## Matching a wanted maximum gap near the Fermi level within a set of lead-doped crystals that contain arsenic

The target is a maximum gap near the Fermi level of 0.466 eV, within 0.020 eV. There are 11 lead-doped crystals that contain arsenic to choose from. Each is calculated in turn with PBEsol in VASP 6.6.1. For each candidate, earlier calculations provide the distance to the site's neighbours. These values are given in the table.

| candidate | crystal structure | defect | mean distance to neighbours (Å) |
|---|---|---|---|
| Al2SbAs | R3m | Pb-doped, cell of 28 atoms | 2.85 |
| Al3GaAs2P2 | Pm | Pb-doped, cell of 32 atoms | 2.70 |
| AlInAsP | Pmm2 | Pb-doped, cell of 32 atoms | 2.74 |
| Al4Ga2AsP5 | Cm | Pb-doped, cell of 36 atoms | 2.67 |
| Ag3AsS3 | R3c | Pb-doped, cell of 28 atoms | 2.69 |
| Al3Ga2As5 | R3m | Pb-doped, cell of 30 atoms | 2.75 |
| AlGaSbAs | R3m | Pb-doped, cell of 28 atoms | 2.84 |
| Al3Ga2AsP4 | R3m | Pb-doped, cell of 30 atoms | 2.67 |
| Al4Sb3As | Amm2 | Pb-doped, cell of 32 atoms | 2.89 |
| Al6As5P | P3m1 | Pb-doped, cell of 36 atoms | 2.75 |
| Al3Ga3As4P2 | P3m1 | Pb-doped, cell of 36 atoms | 2.71 |

Among lead-doped crystals that contain arsenic, a larger distance to the site's neighbours mostly goes with a smaller maximum gap near the Fermi level. This follows from earlier results and guides the search. For Pb-doped AlGaSbAs, the first candidate, the calculated maximum gap near the Fermi level is 0.352 eV. The result is below the target. The next choice is Pb-doped Al3Ga2As5, with a smaller distance to the site's neighbours of 2.75 Å. It gives 0.465 eV. This matches the target of 0.466 eV. The search stops with this crystal.